Which of 10 crystals that contain thorium has a minimum optical phonon frequency of 54 cm⁻¹, within 3 cm⁻¹? The minimum optical phonon frequency is calculated with SevenNet-l3i5 in SevenNet, one candidate at a time.

Earlier calculations give the mean nearest-neighbour distance of each candidate, listed below.

```json
[
  {"candidate": "ThBiSe", "structure": "P4/nmm", "mean nearest-neighbour distance (Å)": 3.04},
  {"candidate": "ThFeSe3", "structure": "Cmcm", "mean nearest-neighbour distance (Å)": 2.57},
  {"candidate": "ThNiSn", "structure": "half-Heusler", "mean nearest-neighbour distance (Å)": 2.85},
  {"candidate": "ThSbSe", "structure": "P4/nmm", "mean nearest-neighbour distance (Å)": 3.06},
  {"candidate": "Th3Si2", "structure": "P4/mbm", "mean nearest-neighbour distance (Å)": 2.87},
  {"candidate": "ThOs2B2", "structure": "Fddd", "mean nearest-neighbour distance (Å)": 2.26},
  {"candidate": "ThB12", "structure": "Fm-3m", "mean nearest-neighbour distance (Å)": 1.83},
  {"candidate": "Th2Ag", "structure": "I4/mcm", "mean nearest-neighbour distance (Å)": 3.13},
  {"candidate": "ThPtSn", "structure": "half-Heusler", "mean nearest-neighbour distance (Å)": 2.95},
  {"candidate": "Th5Sb3", "structure": "P6_3/mcm", "mean nearest-neighbour distance (Å)": 3.18}
]
```

Among crystals that contain thorium, a larger mean nearest-neighbour distance has in earlier results mostly gone with a lower minimum optical phonon frequency. The search makes use of this.

The search begins with ThFeSe3. Its minimum optical phonon frequency is calculated as 44 cm⁻¹. The result falls short of the target, so the search turns to a smaller mean nearest-neighbour distance. With ThOs2B2, whose mean nearest-neighbour distance is 2.26 Å, the value is 53 cm⁻¹. This crystal fulfils the requirement. No further candidates are examined.